**Searching sheets that contain tellurium for a crystal with a target effective electron mass**

This search looks through 14 sheets that contain tellurium for an effective electron mass of 0.48 mₑ, within 0.02 mₑ. I ran r2SCAN+D3(BJ) calculations in VASP 6.6.1 for one candidate after another. I start from the minimum direct gap of the candidates, which earlier calculations have already determined. The values are listed below.

\begin{tabular}{lrr}
\hline
candidate & form & minimum direct gap (eV) \\
\hline
GaIn3Te4 & 2 layers & 1.251 \\
W3MoTeS7 & single layer & 1.770 \\
Mo2TeSe2S & single layer & 1.463 \\
BiSb3Te4Se2 & 2 layers & 0.662 \\
Bi2Sb2Te5S & 2 layers & 0.685 \\
In4Te2SeS & single layer & 1.410 \\
Bi2Te2Se & 3 layers & 0.710 \\
TiGeTe6 & 2 layers & 0.517 \\
Ga3In3Te2Se4 & single layer & 1.679 \\
Mo3TeSeS4 & 3 layers & 0.720 \\
Sb4Te4SeS & single layer & 0.989 \\
WMoTe2S2 & 3 layers & 1.310 \\
Sb2Te3 & single layer & 1.077 \\
MoTeSe & 4 layers & 1.319 \\
\hline
\end{tabular}

I guide the choice by a trend seen in earlier results for sheets that contain tellurium: those with a larger minimum direct gap mostly have a larger effective electron mass.

Starting candidate: Mo2TeSe2S, result 0.55 mₑ.

The result is above the target. Next came WMoTe2S2, with a smaller minimum direct gap of 1.310 eV, which gave 0.47 mₑ.

That matches the target of 0.48 mₑ within the tolerance, so this is the crystal I was after.